I looked for the biaxial strain in the (0001) plane that gives ScZnInO4 (R3m) a density of 5.426 g/cm³, allowing 0.010 g/cm³ either way. The calculations use PBEsol in Quantum ESPRESSO 7.5. The available runs cover -2, -1, 0, +1 and +2 % and nothing in between.

Starting at +2 %, I obtain 5.365 g/cm³. With the value too low, I used what is known from physics: stretching a crystal usually lowers its density. That pointed me to 0 %, and the run gave 5.483 g/cm³.

A linear estimate gives about +1.0 %. The nearest available setting is +1 %, and there the value is 5.421 g/cm³. This result meets the target within the tolerance, and three runs were enough.